We require the biaxial strain in the (0001) plane that brings the volume per atom of AlIn4As2P3 (R3m) to 25.80 Å³ (tolerance 0.05 Å³). Runs were made with VASP at the PBE level. Only the settings -2.4, -1.6, -0.8 and 0 % are available for calculation.

The initial run was made at 0 % and gave 26.44 Å³. With the current result too high, the search moves to -0.8 %, because stretching a crystal usually gives it more volume. The new value is 26.13 Å³. A straight line through the last two runs suggests -1.65 %. The nearest setting that can be used is -1.6 %, giving 25.83 Å³. The result is within tolerance of the target of 25.80 Å³, and the search closes here.

The runs described above are listed below in the order in which they were carried out.

```
strain (%),volume per atom (Å³)
0,26.44
-0.8,26.13
-1.6,25.83
```